Calculations with SevenNet-0 (SevenNet) were used to establish which biaxial strain in the (001) plane brings the density of LaInCu2O4 (C2/m) to 5.586 g/cm³, with a tolerance of 0.009 g/cm³. At -2, -1, 0, +1 and +2 %, and at no other setting, runs could be performed.

At -1 %, the initial value is 5.708 g/cm³.

Given that stretching a crystal usually lowers its density, and that the value so far is too high, the next setting is +1 %. It gives 5.620 g/cm³.

The linear estimate based on the last two runs is about +1.8 %. Running at the nearest available setting, +2 %, yields 5.580 g/cm³.

With this value inside the tolerance, the search is complete.

For reference, the runs discussed above are summarized below in chronological order.

```
strain (%),density (g/cm³)
-1,5.708
1,5.620
2,5.580
```